**Determination of the strain along [001] under uniaxial stress at which TiO2 (P4_2/mnm) attains a specified volume per atom**

This entry documents a search for the strain along [001] under uniaxial stress at which TiO2 (P4_2/mnm) attains a volume per atom of 10.41 Å³ (tolerance 0.01 Å³), using PBEsol in Quantum ESPRESSO. Results exist for the settings 0, +1, +2 and +3 % only. Intermediate settings were not computed.

A first calculation at 0 % gives 10.34 Å³. As stretching a crystal usually gives it more volume, and the value obtained so far was too low, the search continued with +1 %. The result was 10.38 Å³. On a straight line through the last two results, the target lies at approximately +1.7 %. At +2 %, the closest available setting, the value is 10.41 Å³. As the result falls within the tolerance, the search is complete.

The table below summarises the runs described above, listed in the sequence in which they were made.

| strain (%) | volume per atom (Å³) |
|---|---|
| 0 | 10.34 |
| 1 | 10.38 |
| 2 | 10.41 |